For SiPbP2 (R3m), I'm looking for the pressure that gives a density of 4.872 g/cm³ ± 0.020 g/cm³, using rev-vdW-DF2 in VASP 6.6.1. Calculations were possible at 0, 1, 2 and 3 GPa, and at no other settings.

At 3 GPa the result is 5.134 g/cm³.

The value so far is too high. Since pressure raises the density, the next run goes to 1 GPa, which gives 4.874 g/cm³. That is within the tolerance, so the search stops here.